Target: maximum atomic spin moment of Ni3Pt2Ru (C2/m) equal to 0.48 μB, within 0.01 μB. The share of Ni replaced by Cu needed is found from PBEsol calculations in the unnamed plane-wave code. Calculations can be carried out at 0, 5.56, 8.33 and 16.67 % and at no other settings.

The first run is made at 16.67 %. Result: 0.32 μB. The first run was made at an end of the available range and gave a value that was too low, so only settings on one side remain. 8.33 % was run next and gave 0.48 μB. The value is within the tolerance, and the search was stopped here, after two runs.